## Which of the films with (11-20) faces reaches the wanted ionisation energy?

We search 11 films with (11-20) faces for one with an ionisation energy of 5.646 eV, within 0.060 eV, and calculate the ionisation energy with HSE06@PBE in GPAW for one candidate at a time. All structures have already been relaxed with PBEsol, and we use them as they are. Earlier calculations provide the band gap of each candidate, listed below.

| candidate | crystal structure | film | band gap (eV) |
|---|---|---|---|
| TlBiTe2(11-20) | R-3m | 9.0 Å | 1.01 |
| AlBN2(11-20) | P3m1 | 8.6 Å | 3.91 |
| Zn2HgTe3(11-20) | P3m1 | 4.4 Å | 2.66 |
| AlIn2Sb3(11-20) | P3m1 | 6.8 Å | 0.57 |
| Al2AsP(11-20) | R3m | 15.8 Å | 1.74 |
| CdPbS2(11-20) | R-3m | 4.0 Å | 2.79 |
| NaInS2(11-20) | R-3m | 3.8 Å | 3.54 |
| AlGaSbAs(11-20) | P3m1 | 6.2 Å | 0.94 |
| MgCd2S3(11-20) | P3m1 | 6.1 Å | 3.15 |
| ZnCdSe2(11-20) | P3m1 | 8.3 Å | 2.66 |
| NaInSe2(11-20) | R-3m | 6.0 Å | 1.81 |

Earlier results for films with (11-20) faces show that those with a larger band gap mostly have a higher ionisation energy, and this guides the choice.

First we calculate MgCd2S3(11-20) and obtain 6.670 eV.

The last value lies above the target, so the next candidate needs a smaller band gap. We choose TlBiTe2(11-20) (1.01 eV), which gives 4.683 eV.

By linear estimate from the last two results, the target lies near a band gap of 2.05 eV. The closest remaining candidate, NaInSe2(11-20) at 1.81 eV, gives 5.278 eV.

To bring the value up, we take Zn2HgTe3(11-20), a crystal with a larger band gap of 2.66 eV. The result is 5.704 eV.

The result identifies this crystal as the one sought, which completes the search.